Among 10 crystals of three elements, we searched for one with a minimum direct gap of 2.327 eV to within 0.300 eV. Each candidate was calculated in turn with HSE06+D4 as implemented in the unnamed plane-wave code. Structural relaxation was carried out earlier with a separate method, PBEsol.

For all candidates, the mean atomic mass is known in advance, as listed below.

```
candidate	structure	mean atomic mass (u)
Cd2BrCl3	P-6m2	69
Ga3In4As7	R3m	85
Ca2BrCl3	P-6m2	44
Al2Ga3N5	R3m	33
Al2SiO5	P-1	20
Zn2BrCl3	P-6m2	53
Al2SiO5	C2/c	20
Mg2BrCl3	P-6m2	39
MgSiN2	Pna2_1	20
In2CS	P3m1	68
```

Earlier results for crystals of three elements show that those with a higher mean atomic mass mostly have a smaller minimum direct gap. This trend guides the choice of candidates. For the first candidate, Mg2BrCl3, the minimum direct gap came out as 4.201 eV. The value was too high. The next candidate, Zn2BrCl3, has a higher mean atomic mass of 53 u, and it gave 2.322 eV. It is therefore the crystal that was looked for. The search required two runs.